### Screening crystals that contain oxygen for a chosen band gap

Let's find a crystal among 12 crystals that contain oxygen whose band gap is 4.399 eV, within 0.200 eV. We run VASP 6.6.1 with AM05 on one candidate at a time. We took the structures as relaxed with PBEsol and did not relax them again. The table below gives the mean atomic mass of each candidate, which we know in advance.

| candidate | structure | mean atomic mass (u) |
|---|---|---|
| ScInSi2O7 | C2/c | 30 |
| YTlO3 | R32 | 68 |
| ZrO2 | Pnma | 41 |
| YAlO3 | R-3c | 33 |
| SiGeO4 | C222_1 | 27 |
| Ba2ZrHfO6 | P4/mmm | 64 |
| CrPtO2 | C2/m | 70 |
| Y2AgAuO4 | P-6m2 | 68 |
| Ti2NbWO8 | Pm | 42 |
| Ag2PdPbO4 | I-4m2 | 74 |
| BiVO4 | P4/mmm | 54 |
| Ga3PO7 | R3m | 32 |

We can use a trend from earlier results: among crystals that contain oxygen, when the mean atomic mass goes up, the band gap mostly goes down. So when the band gap should be smaller, we pick a candidate whose mean atomic mass is higher.

We start with Ga3PO7, and its band gap comes out as 3.485 eV. This is below the target. The next crystal is SiGeO4, whose mean atomic mass of 27 u is lower. It gives 4.237 eV. This is the crystal we were looking for, so the search ends here.